Screening crystals that contain gallium for a given minimum direct gap

Using HSE06@PBE in GPAW, we calculate the minimum direct gap of 11 crystals that contain gallium one by one until a value of 2.1 eV, within 0.1 eV, is found. The calculations start from structures previously relaxed with PBEsol. For each candidate, the mean atomic mass is available in advance, as listed below.

| candidate | mean atomic mass (u) |
|---|---|
| YAlGa2N4 (P3m1) | 38.9 |
| Al3Ga3P2N4 (Cm) | 34.0 |
| Ga3InN4 (P-4m2) | 47.5 |
| AlGaInN3 (Cc) | 42.3 |
| Ba2TaGaN4 (P4mm) | 72.7 |
| AlGa2P3 (I-4m2) | 43.2 |
| LiGaS2 (P2_1) | 35.2 |
| Ga2Sb2As3P (Pm) | 79.8 |
| Ga3AlAs4 (P-43m) | 67.0 |
| GaSb (zinc blende) | 95.7 |
| BaGaSnH (P3m1) | 81.7 |

For crystals that contain gallium, earlier results indicate that the minimum direct gap is mostly smaller where the mean atomic mass is higher. This trend guides the search.

The first candidate is AlGaInN3, with a calculated minimum direct gap of 2.9 eV. To lower the result, we select Ga3AlAs4, with a higher mean atomic mass of 67.0 u. Its value is 1.5 eV. Being below the target, the result calls for a lower mean atomic mass. The next candidate, Ga3InN4 at 47.5 u, gives 2.0 eV. It is the crystal that was looked for, and the search ends here.